Matching a wanted minimum direct gap with one of the crystals that contain fluorine

To find which of 11 crystals that contain fluorine has a minimum direct gap of 2.883 eV, within 0.300 eV, we run LAK calculations in VASP on one candidate at a time. All structures had first been relaxed with a separate method, PBE.

This table lists the known mean atomic mass of each candidate.

| candidate | structure | mean atomic mass (u) |
|---|---|---|
| CuBF4 | Cmcm | 25 |
| Ba2Hf2N3F3 | P-4m2 | 73 |
| YTeF | P4/nmm | 79 |
| CdF2 | fluorite | 50 |
| LuF3 | P-3m1 | 58 |
| LiBF4 | Cmcm | 16 |
| Ca2PbF6 | P-3m1 | 45 |
| Cd3Br2Cl2F2 | Fmmm | 67 |
| Cs2GaTlI3F3 | R3m | 98 |
| NaBF4 | Cmcm | 18 |
| K2NaScF6 | P4/mmm | 26 |

Earlier results show a rule for crystals that contain fluorine: if the mean atomic mass is higher, the minimum direct gap is mostly smaller. The choice follows this rule.

1. The first candidate is LuF3, with a minimum direct gap of 8.060 eV.
2. Since the value is too high, the next candidate has a higher mean atomic mass: Cs2GaTlI3F3 with 98 u, giving 1.600 eV.
3. The result is below the target, so we move to a lower mean atomic mass. The crystal YTeF, at 79 u, gives 0.981 eV.
4. The rule of thumb fails for YTeF: its result moved away from the target. The mean atomic mass is not the whole story, so we go on. Since the value is too low, the next candidate has a lower mean atomic mass: Cd3Br2Cl2F2 with 67 u, giving 3.050 eV.

That matches 2.883 eV closely enough, and we have found our crystal.